Among 12 films with (11-20) faces, one with an ionisation energy of 5.865 eV within 0.100 eV is the goal. We compute the ionisation energy candidate by candidate with PBE in GPAW 26.7.0. Earlier calculations supply the band gap for all candidates, and the table below lists them.

| candidate | crystal structure | film | band gap (eV) |
|---|---|---|---|
| K2Sn2SbAs(11-20) | P3m1 | 8.7 Å | 0.7 |
| MgSiN2(11-20) | R3m | 7.7 Å | 1.5 |
| BiSb(11-20) | – | 9 Å, Sb at the surface | 0.2 |
| GaCuAsBr(11-20) | R3m | 8.1 Å | 1.3 |
| ZnHgSe2(11-20) | R3m | 4.2 Å | 1.6 |
| CuInS2(11-20) | P3m1 | 3.9 Å | 1.1 |
| CsGeBr3(11-20) | R3m | 8.0 Å | 2.6 |
| Na2PtC2(11-20) | P-3m1 | 4.5 Å | 0.8 |
| GaInBi2(11-20) | P3m1 | 9.4 Å | 0.5 |
| SiSn(11-20) | P3m1 | 4.3 Å, H-capped | 1.8 |
| NaYF4(11-20) | R-3m | 3.9 Å | 6.6 |
| GaCuS2(11-20) | P3m1 | 5.7 Å | 0.8 |

Earlier results indicate that, within films with (11-20) faces, the ionisation energy is mostly higher where the band gap is larger. This trend guides the selection.

A calculation for MgSiN2(11-20), the first candidate, yields 4.838 eV. The value lies below the target, and SiSn(11-20), with a larger band gap of 1.8 eV, comes next. The calculation yields 5.040 eV. Since the value is too low, the search moves to CsGeBr3(11-20), whose band gap is larger at 2.6 eV. Its result is 5.799 eV. With this result, the search has found the crystal it looks for.